## Biaxial strain in the (010) plane and the volume per atom of Si2N2O (Cmc2_1)

PBEsol calculations in VASP locate the biaxial strain in the (010) plane that gives Si2N2O (Cmc2_1) a volume per atom of 12.430 Å³, within 0.030 Å³. The available runs cover -1.2, 0, +1.2 and +2.4 % and no settings in between.

At 0 %, the first run yields 12.000 Å³.

The current result is too low, and stretching a crystal usually gives it more volume. The search therefore tries +2.4 % next and obtains 12.432 Å³.

This is close enough to 12.430 Å³ to meet the tolerance, so no further runs follow.

Exactly 12.430 Å³ falls at approximately +2.39 % when we interpolate between runs.